So here's the problem: for BeTe (zinc blende), what isotropic strain gives a band gap of 2.10 eV, to within 0.01 eV? We'll work it out with PBE calculations in the unnamed code. Runs exist for -2.5, -2, -1.5, -0.5, 0, +0.5, +1, +1.5, +2, +2.5 and +3 %. Those are the only settings we can pick from.

Our first setting is −1.5 %, and it gives 1.92 eV. That's too low, but one run doesn't tell us which way to go, so we try 0 % next. It gives 2.03 eV. A linear estimate from the last two points puts the target near +0.95 %. So we go to +1 %, the closest available setting, and get 2.10 eV. Since this is within the tolerance of the target value, there is no need for another run.